# The pressure at which Zn2TeS (P3m1) reaches a target density

Target: a density of 5.07 g/cm³ for Zn2TeS (P3m1), within 0.01 g/cm³, reached by adjusting the pressure. Method: Stillinger-Weber, in LAMMPS. We can perform runs at 0, 0.5, 1 and 2 GPa, but at no other settings.

Run 1 is made at 0 GPa. It gives 4.97 g/cm³. The present result is too low, and pressure raises the density. This points to 1 GPa as the next setting. There the value comes out at 5.02 g/cm³. A straight line through the last two runs reaches the target at about 2.00 GPa. The nearest available setting is 2 GPa, which gives 5.07 g/cm³. The result lies close enough to the target of 5.07 g/cm³, and the search stops after three runs.